The Grüneisen parameter of LaP (rock salt) as a function of pressure

Calculations with PBEsol in VASP are used to find the pressure at which the Grüneisen parameter of LaP (rock salt) comes to 1.26, to within 0.01. Calculations are available only at 0, 2, 4, 6 and 8 GPa.

Initially, a run is made at 2 GPa. It returns 1.33. The value lies above the target, but with only one point the direction in which to proceed is undetermined. A run at 6 GPa gives 1.20. On a linear estimate from the last two points, the target would be met at about 4.2 GPa. A run at 4 GPa, the nearest setting available, gives 1.26. With this result inside the tolerance, the search is complete after three runs.